The question is simple: for which strain along [11-20] under uniaxial stress does the density of LiTaO3 (R3c) come to 7.69 g/cm³, within a margin of 0.01 g/cm³? Calculations with LDA in SIESTA supply the answer. The choice is limited, as the calculations can be carried out only at -1, -0.5, 0, +0.5 and +1 %.

Starting at -1 %, we obtain 7.74 g/cm³.
At this point the value is too high. It is well established that stretching a crystal usually lowers its density, so 0 % is the sensible next step. It gives 7.69 g/cm³.
That is within the tolerance, so the search stops here.